**Screening crystals that contain zirconium by maximum zone-centre phonon frequency without LO shift**

Which of 9 crystals that contain zirconium has a maximum zone-centre phonon frequency without LO shift of 411.3 cm⁻¹, within 20.0 cm⁻¹? The maximum zone-centre phonon frequency without LO shift is calculated for one candidate at a time, with r2SCAN in VASP.

We start from earlier calculations. They give the following volume per atom for the candidates.

```
candidate,volume per atom (Å³)
MgZrAlIr (F-43m),16.54
ZrGeO4 (Cmmm),11.17
ZrMo2 (cubic Laves),18.29
ZrC (rock salt),13.09
ZrO2 (P4_2/nmc),11.30
MgZrInIr (F-43m),17.95
ZrSb (rock salt),24.98
ZrAg (P4/nmm),20.01
ZrV2 (cubic Laves),16.45
```

Earlier results for crystals that contain zirconium show a trend. Those with a larger volume per atom mostly have a lower maximum zone-centre phonon frequency without LO shift. This guides the choice. The first candidate is ZrMo2. Its maximum zone-centre phonon frequency without LO shift comes out at 325.6 cm⁻¹. Below target, so the search turns to a smaller volume per atom. MgZrAlIr has 16.54 Å³ and gives 338.4 cm⁻¹. Too low. We move to a smaller volume per atom and pick ZrV2 (16.45 Å³). The result is 232.8 cm⁻¹. For ZrV2, the value went the wrong way. So volume per atom alone does not decide the result. We continue. The next candidate is ZrC, selected for its smaller volume per atom of 13.09 Å³, since the previous value was too low. Its result is 403.7 cm⁻¹. The result matches 411.3 cm⁻¹ within the tolerance. The search among the crystals stops here.